Screening crystals of three elements by band gap

Which of 10 crystals of three elements has a band gap of 3.8 eV, within 0.3 eV? The band gap is calculated for one candidate at a time with HSE06@PBE in GPAW. The crystal structures used here were relaxed beforehand with r2SCAN.

Known beforehand is the mean atomic mass of every candidate:

| candidate | structure | mean atomic mass (u) |
|---|---|---|
| MgSiO3 | R-3 | 20 |
| In2Ge2O7 | C2/m | 44 |
| Mg2SeS | P4/mmm | 40 |
| KCaF3 | cubic perovskite | 27 |
| Zn2TeS | P3m1 | 73 |
| ZnGa2Te4 | I-4 | 102 |
| ZnCdTe2 | R3m | 108 |
| WMoO6 | Imma | 47 |
| Ca2PbO4 | Pbam | 50 |
| K2HN | R3m | 23 |

The candidates are crystals of three elements. In earlier results for such crystals, a higher mean atomic mass mostly went with a smaller band gap. This rule guides the search.

1. The search starts with ZnGa2Te4. The result is 1.8 eV.
2. Since this falls short of the target, the search moves to a lower mean atomic mass. Zn2TeS has 73 u and gives 1.2 eV.
3. The result for Zn2TeS moved away from the target, against the rule of thumb. So the mean atomic mass is not all that counts. The search goes on. Since the value is too low, the next candidate should have a lower mean atomic mass. We chose In2Ge2O7, with 44 u, and found 3.8 eV.

This crystal meets the target of 3.8 eV. The search stops here.